## Searching among point defects in crystals that contain arsenic for a chosen maximum gap near the Fermi level

Among 12 point defects in crystals that contain arsenic, the search is for a crystal with a maximum gap near the Fermi level of 0.5 eV, allowing 0.1 eV. Each candidate's maximum gap near the Fermi level is computed in turn with PBE in VASP. The table below lists the candidates together with their distance to the site's neighbours, as obtained in earlier calculations.

| candidate | crystal structure | defect | mean distance to neighbours (Å) |
|---|---|---|---|
| GaAlAs2 | Cm | Sn-doped, cell of 24 atoms | 2.67 |
| AlGa2AsP2 | Imm2 | N-doped, cell of 30 atoms | 2.04 |
| Al4SbAsP2 | R3m | Te-doped, cell of 32 atoms | 2.71 |
| Al2AsP | R3m | S-doped, cell of 28 atoms | 2.45 |
| Al5AsP4 | R3m | 6.67% Ge | 2.45 |
| K5Sr2As3 | I4/mmm | Se-doped, cell of 30 atoms | 3.76 |
| Sb2As2Te5Se | Cm | S-doped, cell of 30 atoms | 3.10 |
| Al2SbAs | P3m1 | Te-doped, cell of 36 atoms | 2.79 |
| B3SbAs2 | Cm | Ge-doped, cell of 36 atoms | 2.13 |
| Al7As5P2 | R3m | Sn-doped, cell of 42 atoms | 2.66 |
| Ga7AsP6 | Imm2 | Al-doped, cell of 28 atoms | 2.39 |
| Al3AsP2 | C222 | 25% Se | 2.56 |

The choice of candidates is guided by a trend seen in earlier results for point defects in crystals that contain arsenic, in which a larger distance to the site's neighbours is mostly accompanied by a smaller maximum gap near the Fermi level. For Se-doped K5Sr2As3, the first crystal examined, the result is 0.3 eV. With the value below the target, S-doped Sb2As2Te5Se is chosen for its smaller distance to the site's neighbours of 3.10 Å. Its result is 0.4 eV. This crystal is therefore the one sought, and the search ends here.